Screening of crystals that contain aluminium for a chosen elastic constant C11

Among 11 crystals that contain aluminium, I searched for one whose elastic constant C11 is 119 GPa to within 8 GPa. Each candidate was calculated separately with PBEsol in VASP 6.6.1.

Earlier calculations provide the formation energy for all candidates. I list them here.

| candidate | formation energy (eV/atom) |
|---|---|
| Al2AgAuO4 (P-6m2) | -2.0202 |
| Al2Au (CdI2 type) | -0.2410 |
| AlCu2Ag (P-3m1) | -0.0164 |
| AlCuO2 (P6_3/mmc) | -2.1566 |
| VAlFe2 (Heusler) | -0.4791 |
| Al3CuAs2S2 (P-4m2) | -0.5999 |
| TiAlCoRh (P4mm) | -0.7519 |
| Al2GaAs2P (I-4m2) | -0.4308 |
| Ti2NbAl3 (P-3m1) | -0.2752 |
| LiAl (Fd-3m) | -0.1750 |
| Al2Ga2Sb3As (P-4m2) | -0.1396 |

Earlier results for crystals that contain aluminium link the two properties: a higher formation energy mostly means a lower elastic constant C11. I pick the candidate accordingly. My first calculation was for Al2GaAs2P. It gave 142 GPa. To bring the value down, I picked Ti2NbAl3, with a higher formation energy (-0.2752 eV/atom), and got 211 GPa. Against the rule of thumb, Ti2NbAl3 moved away from the target. Since the formation energy does not decide everything, I carried on. Since the value exceeds the target, I took Al2Ga2Sb3As, whose formation energy is higher at -0.1396 eV/atom. The result was 103 GPa. Linear estimate: formation energy of about -0.1597 eV/atom. Nearest remaining candidate: LiAl, -0.1750 eV/atom. Result: 73 GPa. Contrary to the rule of thumb, LiAl lies further from the target. The formation energy is evidently not all that counts, and I went on with further candidates. To bring the value up, I picked Al2Au, with a lower formation energy (-0.2410 eV/atom), and got 119 GPa. This crystal is the one I was looking for.